## Selection by shear modulus within a set of crystals of space group Cmm2

The aim was to find, among 8 crystals of space group Cmm2, a crystal whose shear modulus equals 30.83 GPa to within 0.30 GPa. Each candidate was calculated in turn using Stillinger-Weber in LAMMPS. Prior calculations have established the volume per atom of all the candidates, and we summarise them as follows.

| candidate | volume per atom (Å³) |
|---|---|
| Zn3CdTe2S2 | 25.3 |
| ZnCd3Te2Se2 | 29.3 |
| ZnCd3Te2S2 | 27.7 |
| Zn6Cd2Te2SeS5 | 23.6 |
| CdHg3Te2S2 | 29.1 |
| Zn3CdTeSe2S | 24.7 |
| Zn3CdTe2Se2 | 26.8 |
| Zn2Cd3Hg3Se8 | 26.6 |

The selection relied on a trend seen in earlier results for crystals of space group Cmm2, in which a larger volume per atom usually accompanies a lower shear modulus.

ZnCd3Te2S2 was calculated first, with a shear modulus of 27.82 GPa.

With the result below the target, the search moved to Zn2Cd3Hg3Se8, whose volume per atom is smaller at 26.6 Å³, and obtained 25.94 GPa.

Zn2Cd3Hg3Se8 did not follow the expected trend and moved the result away from the target. Since the volume per atom evidently does not account for everything, further candidates were calculated. Since the value was too low, Zn3CdTeSe2S was calculated next, its volume per atom of 24.7 Å³ being smaller. The result was 32.77 GPa.

A straight line through the last two results places the target at a volume per atom of about 25.2 Å³. Of the remaining candidates, Zn3CdTe2S2 (25.3 Å³) comes closest, and it gave 30.78 GPa.

This crystal thus satisfies the target of 30.83 GPa and concludes the search.